I ask which of 14 crystals that contain chromium has a net spin moment per atom of 0.18 μB, within 0.04 μB, and calculate the net spin moment per atom one candidate at a time with PBEsol in CP2K 2026.2. All structures were relaxed with PBE prior to the calculations reported here.

Earlier calculations give the density of states near the Fermi level for each candidate, as summarised below.

| candidate | structure | DOS within 0.2 eV of the Fermi level (states/eV per atom) |
|---|---|---|
| ZrCrRu2 | P4/mmm | 1.87 |
| LaCrGe3 | P6_3/mmc | 0.40 |
| MnCrTe2 | R3m | 0.47 |
| HfTa2CrN4 | P3m1 | 0.50 |
| Nb4CrCN4 | R3m | 0.42 |
| CrCoSi2 | P2_1 | 0.79 |
| Zn2CrTe3 | Imm2 | 0.41 |
| CrFeBP | Pmn2_1 | 1.33 |
| HfTiCrN3 | P3m1 | 0.40 |
| CrSi2 | fluorite | 0.54 |
| Nb3Cr2N5 | C2/m | 0.46 |
| CrMoN2 | R-3m | 0.56 |
| TiTa2CrN4 | P3m1 | 0.53 |
| TaCrN2 | P-6m2 | 0.61 |

For crystals that contain chromium, earlier results indicate that the net spin moment per atom is mostly smaller where the density of states near the Fermi level is higher. This guides my choice.

HfTiCrN3 is calculated first and gives 0.35 μB.

The result exceeds the target. I therefore choose CrSi2, whose density of states near the Fermi level is higher at 0.54 states/eV per atom, and obtain 0.94 μB.

CrSi2 does not follow the rule of thumb, indicating that factors other than the density of states near the Fermi level also count. With the result above the target, I move to CrFeBP, whose density of states near the Fermi level of 1.33 states/eV per atom is higher. The calculation gives 0.00 μB.

The result falls short of the target. I therefore choose CrCoSi2, whose density of states near the Fermi level is lower at 0.79 states/eV per atom, and obtain 0.12 μB.

Too low. A crystal with a lower density of states near the Fermi level comes next, namely TaCrN2 at 0.61 states/eV per atom, which gives 0.21 μB.

I therefore take this crystal as the one I was looking for, since its result meets the target within the tolerance. In total I made five runs.